**Which of the crystals that contain gallium has the elastic constant C11 we want?**

Which of these 9 crystals that contain gallium has an elastic constant C11 of 217 GPa, within 5 GPa? We calculate the elastic constant C11 for one candidate at a time, using MACE-MPA-0 in MACE 0.3.16. Here is the volume per atom for each candidate, as found in earlier calculations:

| candidate | structure | volume per atom (Å³) |
|---|---|---|
| Ga3Sb2P | I-4m2 | 26.491 |
| Al6GaBiAs6 | R3m | 24.532 |
| Ca3GaN3 | P4/mmm | 16.490 |
| GaCu2BS4 | I-42m | 16.597 |
| AlGaCO | P3m1 | 12.405 |
| GaInAg2S4 | I-42m | 23.693 |
| GaCuS2 | P6_3/mmc | 19.616 |
| V4GaNi4Si3 | P-43m | 13.787 |
| AlGa4P5 | R3m | 20.864 |

We can use a trend seen in earlier results for crystals that contain gallium. Those with a larger volume per atom mostly have a lower elastic constant C11, which tells us where to look.

We start with GaInAg2S4. Its elastic constant C11 comes out as 66 GPa.

Too low. So we look for a smaller volume per atom and choose V4GaNi4Si3, at 13.787 Å³. Its result is 215 GPa.

We have found our crystal, so the search is finished.